# Finding a suitable effective electron mass among crystals of space group Fm-3m that contain chlorine

The question addressed here is which of 9 crystals of space group Fm-3m that contain chlorine reaches an effective electron mass of 0.600 mₑ, allowing a deviation of 0.020 mₑ. Candidates were calculated singly with r2SCAN in VASP. The following table lists the minimum direct gap of each candidate, taken from earlier calculations.

| candidate | minimum direct gap (eV) |
|---|---|
| K3SbCl6 | 3.7 |
| Rb2YAgCl6 | 4.6 |
| Cs2PtCl6 | 2.3 |
| Cs2GeCl6 | 2.7 |
| NaTlCl3 | 1.7 |
| Cs2AgBiCl6 | 3.2 |
| Cs2InAgCl6 | 1.6 |
| Tl2AgBiCl6 | 2.5 |
| CsTlCl3 | 1.8 |

The selection is guided by earlier results for crystals of space group Fm-3m that contain chlorine: in these, a larger minimum direct gap mostly goes with a larger effective electron mass.

The first candidate is Cs2PtCl6, whose effective electron mass comes out as 0.905 mₑ. As the result exceeds the target, the search moves to a smaller minimum direct gap. The next candidate, Cs2InAgCl6 (1.6 eV), yields 0.297 mₑ. Linear estimate from the last two points: target at a minimum direct gap of about 1.9 eV. Closest remaining candidate: CsTlCl3, at 1.8 eV. Result: 0.317 mₑ. The search ends here without a match. Going by the results so far and the rule that guided the search, the wanted crystal should have a minimum direct gap between 1.8 eV and 2.3 eV, but none of the untried candidates falls in that range. The closest result was that of CsTlCl3, at 0.317 mₑ.